# Search for a target surface energy among films that contain tin

Among 15 films that contain tin, a crystal is sought whose surface energy equals 1.090 J/m², within 0.030 J/m². Each candidate is calculated in turn with PBEsol in VASP 6.6.1. Values of the mean nearest-neighbour distance, taken from earlier calculations, are shown for every candidate in the table.

| candidate | crystal structure | film | mean nearest-neighbour distance (Å) |
|---|---|---|---|
| YSn3(111) | Cu3Au type | 5.4 Å | 3.247 |
| NaSnSb(10-10) | P6_3mc | 3.7 Å | 2.881 |
| OsSnS(100) | Pmn2_1 | 4.6 Å | 2.379 |
| MgSnN2(11-20) | R3m | 3.4 Å | 1.951 |
| Sn2TeSe(11-20) | R-3m | 8.7 Å | 2.823 |
| SnC(11-20) | R-3m | 5.3 Å | 1.791 |
| LiCdPtSn(110) | F-43m | 9.2 Å | 2.754 |
| Ag3SnP7(010) | P2_1/m | 16.5 Å | 2.281 |
| Ni3Ag2Sn2(001) | C2/m | 14.9 Å | 2.519 |
| CoCuSn2(10-10) | P-3m1 | 13.8 Å | 2.514 |
| CuAuSn2(10-10) | P-3m1 | 11.0 Å | 2.644 |
| PtSn2(111) | fluorite | 11.2 Å | 2.751 |
| CdSnAs2(11-20) | R-3m | 8.0 Å | 2.709 |
| NiCu2Sn(010) | P2_1/m | 8.6 Å | 2.551 |
| Sn2Pb3Se4S(11-20) | R3m | 6.4 Å | 2.691 |

Among films that contain tin, a larger mean nearest-neighbour distance has mostly gone with a lower surface energy in earlier results. The choice of candidate follows this. The first candidate is NaSnSb(10-10), with a calculated surface energy of 0.438 J/m². Because the last result is too low, Ag3SnP7(010) is chosen next for its smaller mean nearest-neighbour distance, 2.281 Å. It yields 0.976 J/m². Since the result falls short of the target, the next candidate is MgSnN2(11-20), with a smaller mean nearest-neighbour distance of 1.951 Å. Its result is 1.253 J/m². The search ended without a match. Based on the results gathered and the rule that guided the search, the wanted crystal was expected to have a mean nearest-neighbour distance between 1.951 Å and 2.281 Å, yet none of the untried candidates fell within that range. The closest result was that of Ag3SnP7(010), at 0.976 J/m².